Of 10 crystals of space group Pmmm that contain platinum, we looked for one with a maximum instantaneous d-shell moment of 3.7 μB to within 0.1 μB, calculating the maximum instantaneous d-shell moment with PBEsol+DMFT in w2dynamics for one candidate at a time. Before these calculations, the crystal structures were relaxed with PBEsol. DMFT describes the paramagnet at 600 K. Each candidate's maximum lasting d-shell moment, taken from earlier calculations, is given in the table.

| candidate | max. lasting moment of a d shell (μB) |
|---|---|
| Co3Ni7PdPt | 1.488 |
| Mn3Ni7PdPt | 3.581 |
| CoCuPdPt | 1.803 |
| Fe2PdPt | 2.632 |
| FeCoPdPt | 2.750 |
| CoPdPtRu | 0.991 |
| Fe3Ni7PdPt | 2.642 |
| FeCoNiPt | 2.513 |
| Co2PdPt | 1.557 |
| Mn2PdPt | 3.930 |

In earlier results for crystals of space group Pmmm that contain platinum, the maximum instantaneous d-shell moment was mostly larger when the maximum lasting d-shell moment was larger. The candidates were chosen with this in mind.

The maximum instantaneous d-shell moment of Mn2PdPt, the first candidate, was 4.0 μB.

The value exceeded the target, so we moved to a smaller maximum lasting d-shell moment and took Mn3Ni7PdPt (3.581 μB), which gave 3.7 μB.

This crystal was the one sought, which ended the search.